Setting the density of In (I4/mmm) by varying the share of In replaced by Al

We ask at which share of In replaced by Al the density of In (I4/mmm) reaches 3.7 g/cm³, within 0.3 g/cm³. We answer this with LDA calculations in Quantum ESPRESSO. Calculations are available only at 0, 25, 50, 75 and 100 %.

We begin with 0 %, which gives 7.9 g/cm³.

At the edge of the available range, the first setting gives a value above the target. The search is thus restricted to one side. Setting 50 % is tried next and yields 5.8 g/cm³.

Fitting a straight line to the last two points gives roughly 100 %. The nearest setting we can use is 100 %. It returns 2.8 g/cm³.

We draw a straight line through the last two results. It reaches the target at about 85 %. At 75 %, the nearest option, we obtain 4.5 g/cm³.

Between 75 % and 100 %, two neighbouring settings, the result passes the target of 3.7 g/cm³. Both results lie outside the tolerance. With 4.5 g/cm³, 75 % is the closer of the two. The target would be reached at roughly 87 % on a straight line.